A hunt through films with (100) faces for a target ionisation energy

The search is for one of 9 films with (100) faces with an ionisation energy of 4.337 eV, give or take 0.070 eV. Each candidate is calculated in turn with PBEsol in the unnamed plane-wave code. Earlier calculations already give the mean nearest-neighbour distance of each candidate, as listed below.

| candidate | crystal structure | film | mean nearest-neighbour distance (Å) |
|---|---|---|---|
| TiCdCu2S4(100) | I-42m | 13.6 Å | 2.260 |
| InAg2BS4(100) | I-4 | 5.5 Å | 2.119 |
| InTlS2(100) | I4/mcm | 15.5 Å | 2.675 |
| Sr5TeSe4(100) | I4/m | 14.9 Å | 3.037 |
| Ag3AsS4(100) | Pmn2_1 | 7.7 Å | 2.282 |
| Sc2O3(100) | C2/m | 16.9 Å | 2.031 |
| PaSb2(100) | – | 9 Å, Sb at the surface | 3.013 |
| Al2In2S5O(100) | C2 | 13.6 Å | 2.216 |
| Cd4HgTe4Se(100) | Imm2 | 6.8 Å | 2.707 |

For films with (100) faces, earlier results show that mean nearest-neighbour distance and ionisation energy tend to move in opposite directions: a larger mean nearest-neighbour distance mostly means a lower ionisation energy. We use this to pick the next candidate. First up is InAg2BS4(100), and its ionisation energy is 5.382 eV. That is too high, so the next pick has a larger mean nearest-neighbour distance: InTlS2(100), at 2.675 Å. It gives 5.688 eV. The result for InTlS2(100) moved away from the target, against the rule of thumb, so the mean nearest-neighbour distance is not all that counts. The search goes on. To lower the result, a crystal with a larger mean nearest-neighbour distance is taken: Sr5TeSe4(100) (3.037 Å). Its result is 4.406 eV. This is the crystal we were looking for.